Our goal is a crystal with a minimum direct gap of 1.1 eV, allowing 0.1 eV either way. There are 10 crystals of space group P3m1 to choose from, and each calculation, done with MS-B86bl in VASP 6.6.1, covers one of them. For each candidate, the mean nearest-neighbour distance is known from earlier calculations and is shown in the table.

| candidate | mean nearest-neighbour distance (Å) |
|---|---|
| ZnHgSeS | 2.44 |
| MgCd2O3 | 2.10 |
| Al2BP3 | 2.18 |
| SiC | 1.89 |
| SiSn | 2.61 |
| Al6SbP5 | 2.41 |
| SiGe | 2.40 |
| MgZn2O3 | 1.99 |
| Al2InP3 | 2.41 |
| Al2GaP3 | 2.38 |

Among crystals of space group P3m1, a larger mean nearest-neighbour distance has mostly gone with a smaller minimum direct gap in earlier results, which tells us where to look. Starting with Al2BP3, we get 1.7 eV. Too high a result points to a larger mean nearest-neighbour distance, and SiGe, at 2.40 Å, is calculated next, yielding 1.1 eV. This crystal meets the target, and we have found it after two runs.